This search targets a strain normal to the plane of -1.626 %, within 0.200 %, for AlIn2Sb2As (F222). The variable is the biaxial strain in the (001) plane, and PBEsol calculations in VASP 6.6.1 supply each value. Runs are available at -3, -1.5, +1.5 and +3 % and at no other settings.

A first run at -3 % returns 2.414 %. The search now has a value that is too high. Because a crystal that is stretched in a plane usually gets thinner across it, it turns to -1.5 %, and this run produces 1.201 %. The two most recent runs define a straight line that meets the target at about +2.0 %. The run at +1.5 %, the nearest available setting, gives -0.994 %. A straight line through the last two runs reaches the target at about +2.4 %. The nearest available setting is +3 %, and it gives -1.986 %. No available setting meets the target. The target of -1.626 % lies between the results for +1.5 % and +3 %, which are neighbours, and +3 % comes closest with -1.986 %. Linear interpolation between them places the target near +2.5 %.

The runs discussed above appear in order in the following table.

| strain (%) | normal strain (%) |
|---|---|
| -3 | 2.414 |
| -1.5 | 1.201 |
| 1.5 | -0.994 |
| 3 | -1.986 |